A density of 4.28 g/cm³, within 0.30 g/cm³, is the target for a search among 14 crystals of two elements. The calculations use OFR2 in VASP, one candidate after another.

The table lists the known mean atomic mass of every candidate.

```
candidate	mean atomic mass (u)
SnO2 (rutile)	50
VS2 (rutile)	38
ScN (rock salt)	29
Ti2W (Cmcm)	93
InN (wurtzite)	64
V3Cu (Pm-3n)	54
NbC (WC type)	52
InP (wurtzite)	73
PtSi (Pnma)	112
HfTe (WC type)	153
Cu3Sn (I4/mmm)	77
La2Se3 (P-3m1)	103
Al2Ni (I4/mcm)	38
Ni3Si (Cu3Au type)	51
```

The search is guided by a trend seen in earlier results for crystals of two elements: where the mean atomic mass is higher, the density is mostly higher as well. Starting with Al2Ni, the result is 4.62 g/cm³. The value is too high. With a lower mean atomic mass of 29 u, ScN is next and gives 4.34 g/cm³. This crystal meets the target of 4.28 g/cm³ within the tolerance and is the one that was looked for.